At which pressure would the lattice parameter c of ZrTiO4 (I4_1md) come to 6.106 Å, within 0.003 Å? We answered this with PET-OMAD-S+D3(BJ) runs in UPET. The search was limited to the settings for which runs were possible, namely 0, 3, 6, 9 and 12 GPa.

Starting at 0 GPa, we obtained 6.167 Å.
The value was too high. Since pressure usually shortens the lattice parameters, the next run used 6 GPa, which gave 6.136 Å.
A straight line through the last two runs reached the target at about 11.8 GPa. The nearest available setting was 12 GPa, which gave 6.107 Å.
The value was within the tolerance, which ended the search.